The share of Si replaced by Sn at which SiO2 (rutile) reaches the lattice parameter c I was after

My question here is simple: what share of Si replaced by Sn brings the lattice parameter c of SiO2 (rutile) to 2.88 Å, give or take 0.03 Å? To find out, I ran PBEsol calculations in GPAW 26.7.0. Only the following settings could be computed: 0, 25, 50, 75 and 100 %.

I started at 75 % and got 3.08 Å. Too high, but a single run does not show which way the value moves. A second run at 50 % gives 2.96 Å. Fitting a straight line to the last two runs points to about 33 %. The nearest setting, 25 %, gives 2.83 Å. In the end no setting did the job. 25 % and 50 % are neighbours in the range, and the target of 2.88 Å lies between their results, but neither lands within the tolerance. The closer of the two is 25 %, with 2.83 Å. A straight line between them would reach the target at about 35 %.